For BN (zinc blende), we search for the biaxial strain in the (110) plane that gives a band gap of 4.20 eV within 0.01 eV. The runs use PBE+D3 in GPAW. Calculations are available only at 0, +1, +2 and +3 %.

At 0 %, the result is 4.47 eV. The search began at an end of the available settings. That result exceeds the target. The next candidate is +2 %, on the only side left. It yields 4.28 eV. Drawing a straight line through the last two results points to about +2.8 %. At the nearest setting, +3 %, the result is 4.20 eV. This is within the tolerance of the target, so the search stops.

All runs described above are listed below in order.

| strain (%) | band gap (eV) |
|---|---|
| 0 | 4.47 |
| 2 | 4.28 |
| 3 | 4.20 |